### Screening crystals that contain gold for a given shear modulus

Sought: a crystal among 13 crystals that contain gold with a shear modulus of 17.3 GPa, to within 0.9 GPa. Calculations use SevenNet-0 in SevenNet 0.13.0, one candidate after another. The following values of volume per atom for the candidates come from earlier calculations.

\begin{tabular}{lr}
\hline
candidate & volume per atom (Å³) \\
\hline
Au2ClO3 (R-3m) & 16.12 \\
Gd2GaAu2P (P-6m2) & 21.46 \\
NiAu2Pd3Sn2 (Pmm2) & 16.88 \\
AuPtSn8 (C222) & 25.63 \\
Ag6AuPd (P4/mmm) & 17.72 \\
NiAu3 (Cu3Au type) & 16.36 \\
InAuTeSe (R3m) & 31.42 \\
Au2HgSiTe3S (Cm) & 29.19 \\
GaAuSn2O6 (R3) & 12.52 \\
CoCuAuPt (Pmm2) & 14.39 \\
Cu2AgAu (Pmm2) & 15.25 \\
ZrAu7Pt (Imm2) & 18.12 \\
Zr3Au4 (R-3) & 20.04 \\
\hline
\end{tabular}

Earlier results for crystals that contain gold show that those with a larger volume per atom mostly have a lower shear modulus, and this guides the choice.

The first calculation, for Cu2AgAu, gives 25.5 GPa. The result is too high. Next is Zr3Au4, whose volume per atom is larger at 20.04 Å³, and it gives 17.6 GPa. This crystal is the one that was looked for, so the search ends here.